Calculations with MACE-MPA-0 in MACE determine the biaxial strain in the (001) plane at which FeNi (P4/mmm) has a strain normal to the plane of −1.026 %, to within 0.200 %. Runs are available only at -2.4, -1.2, +1.2 and +2.4 %.

At −2.4 % the result is 1.978 %. The last result was too high. Given that a crystal that is stretched in a plane usually gets thinner across it, +1.2 % is chosen next. It yields −1.041 %.

The target is −1.026 %, and this result is within tolerance. The search ends after two runs. Interpolation between runs puts exactly −1.026 % at about +1.18 %.